The question is at which thickness of a film with (100) faces the mean nearest-neighbour distance of MgSiN2 (Pna2_1) comes to 1.793 Å, within 0.002 Å. The runs use CHGNet 0.3.0+D3(BJ) in the chgnet package. Calculations can be done at 5.3, 8, 10.6 and 13.3 Å and at no other setting.

Run 1 is at 8 Å. It gives 1.783 Å. The value so far is too low. A second run follows at 5.3 Å, to see which way to go. Result: 1.766 Å. Wrong direction. Next run on the other side, at 10.6 Å: 1.794 Å. This lies within the tolerance. The search is complete after three runs.